We determine at what biaxial strain in the (0001) plane the strain normal to the plane of Co2Ni3Si10 (R-3m) comes to −0.834 % within a tolerance of 0.100 %. The calculations are carried out with PBEsol in VASP. The setup permits computations at -1.6, -0.8, +0.8 and +1.6 %, and no further settings are included in the series.

The first run, at −0.8 %, gives 0.527 %. As the current result is too high and a crystal that is stretched in a plane usually gets thinner across it, the search continues on the side this indicates, with +0.8 %. That run gives −0.531 %. A linear estimate based on the two latest runs puts the target near +1.26 %. Running at +1.6 %, the nearest available setting, we obtain −1.036 %. The target of −0.834 % is bracketed by the results for +0.8 % and +1.6 %, two neighbouring settings, but both remain outside the tolerance. Of the two, +1.6 % comes closest with −1.036 %. Linear interpolation suggests that the target would be met at about +1.28 %.